At which strain along [100] under uniaxial stress does the band gap of YBiTeO2 (I4mm) reach 0.887 eV, within 0.020 eV? We answer this with calculations using PBE+D3(BJ) in VASP 6.6.1. The available settings are 0, +0.8, +1.6 and +2.4 %, and runs can only be done at these values.

Our first run is at 0 %. It gives 0.922 eV. Here is what we know so far: the first run used the end of the range, and its value is too high. The remaining settings all lie on one side of it. Trying +0.8 % next, we get 0.842 eV. So the search ends without a match. The target, 0.887 eV, lies between the results of the neighbouring settings 0 % and +0.8 %, and neither is close enough. Of the two, 0 % comes closest with 0.922 eV. If we join the two results with a straight line, it crosses the target at about +0.35 %.